## Matching a set band gap within crystals that contain germanium

We look among 10 crystals that contain germanium for one whose band gap is 4.01 eV, to within 0.20 eV. Each candidate is calculated separately with HSE06 in the unnamed code. The geometries come from an earlier relaxation with r2SCAN, not from the method used for the values. The mean atomic mass is known for all candidates. Here it is:

```
candidate,mean atomic mass (u)
ScRhGe (P-62m),73.50
Ba2SiGeN4 (I-4),53.93
SiGeC (C2/m),37.58
Mg2SiGeO6 (C2/m),24.53
CdGe2SnP4 (I-4),62.53
Ge4SnTe2S3 (I4mm),76.06
Sc2GeS (R-3m),48.65
ZnGeN2 (Pna2_1),41.51
ZrGeO4 (I4_1/a),37.98
HfGeO4 (Pmn2_1),52.52
```

Earlier results for crystals that contain germanium show that those with a higher mean atomic mass mostly have a smaller band gap. That guides the choice here. Ba2SiGeN4 first. Its band gap is 3.53 eV. Too low, so we go to a lower mean atomic mass: HfGeO4 (52.52 u), which gives 3.96 eV. This crystal meets the condition, and the search ends here.